A screen of crystals of space group R3m for a chosen minimum direct gap

This search looks among 14 crystals of space group R3m for one whose minimum direct gap equals 0.84 eV, within 0.05 eV. Candidates are calculated one after the other with rVV10 in the unnamed plane-wave code. Earlier calculations provide the volume per atom for every candidate, as shown in the following table.

```
candidate    volume per atom (Å³)
BiSbTeSe2                   30.96
WS2                         18.57
ScInGeS4                    22.67
ScGeSbS4                    23.02
Sb2TeSe2                    30.10
Ge4SnTe4Se                  29.33
Bi2Te3                      36.63
GeTe                        29.36
Sc2TeSe2                    26.34
Ge4SnTe4S                   28.75
MoSeS                       19.81
GeBi2Te2Se2                 31.25
Sc2GeS4                     22.17
GeBiSbSe4                   27.81
```

In earlier results for crystals of space group R3m, the minimum direct gap mostly falls as the volume per atom rises, so that a larger volume per atom goes with a smaller minimum direct gap. The candidates are chosen accordingly.

1. The search begins with GeBiSbSe4, which gives 0.42 eV.
2. The last result falls short of the target, so ScGeSbS4 is calculated next, with a smaller volume per atom of 23.02 Å³. It gives 0.39 eV.
3. The calculation for ScGeSbS4 did not follow the rule of thumb and moved away from the target. This means the volume per atom does not account for everything, and further candidates are tried. To bring the value up, the next candidate should have a smaller volume per atom. The choice is MoSeS, at 19.81 Å³, which gives 1.48 eV.
4. By a straight line through the two latest results, the target lies near a volume per atom of 21.69 Å³. So next is Sc2GeS4, at 22.17 Å³: 0.83 eV.

The search is complete after four runs, because this crystal matches the target within the tolerance.